At what thickness of a film with (110) faces does the ionisation energy of Li4HN (I4_1/a) come to 3.478 eV (within 0.040 eV)? To find out, we ran PBE+D2 calculations in Quantum ESPRESSO 7.5. All geometries were relaxed with r2SCAN beforehand. Only a fixed set of settings is available for runs, namely 3.4, 5.1, 6.8 and 8.5 Å.

The first run, at 6.8 Å, gives 3.354 eV.

That is too low, and from one run we cannot tell which way to go, so the second run is at 8.5 Å. It gives 3.477 eV. This falls inside the tolerance, so the search is finished.